## Screening crystals that contain lithium for a given band gap

The question is which of 9 crystals that contain lithium reaches a band gap of 4.544 eV, with a tolerance of 0.070 eV. PBE calculations in VASP 6.6.1 test one candidate at a time.

Each candidate's formation energy is known from earlier calculations and appears in the following table.

| candidate | structure | formation energy (eV/atom) |
|---|---|---|
| NaLiNb2Se6 | R3 | -0.730 |
| Li3La | P4/mmm | 0.272 |
| Li2CuSb | F-43m | -0.432 |
| Li3SbAs2O6 | C2/m | -1.253 |
| BaCaLi2Zn2 | Amm2 | -0.102 |
| LiCoO2 | P4/mmm | -1.281 |
| Cs2Li2BrCl3 | P-4m2 | -1.876 |
| BaNa2Sr3Li2H12 | P-4m2 | -0.389 |
| LiAg2Ge | Heusler | -0.166 |

For crystals that contain lithium, earlier results show that the band gap is mostly smaller when the formation energy is higher, so the next candidate is chosen with that in mind.

The first candidate is LiCoO2, and its band gap comes out as 0.000 eV.

Since the value is too low, Cs2Li2BrCl3 follows, with its lower formation energy of -1.876 eV/atom. The result is 4.559 eV.

This crystal meets the target within the tolerance, which ends the search.